HfSn3O8 (P-42m): reaching a target lattice parameter a by varying the pressure

The lattice parameter a of HfSn3O8 (P-42m) depends on the pressure. We look for the pressure that gives 4.9933 Å, within 0.0020 Å. For this we run SCAN calculations in VASP. Settings in between cannot be run. The allowed settings are 0, 2, 4 and 6 GPa.

The first setting tried is 2 GPa. It yields 5.0050 Å.

Our value is too high. It is known that pressure usually shortens the lattice parameters. This points to 4 GPa as the next setting. With 4 GPa, the value is 4.9933 Å. This result matches 4.9933 Å within the tolerance. So the search is complete.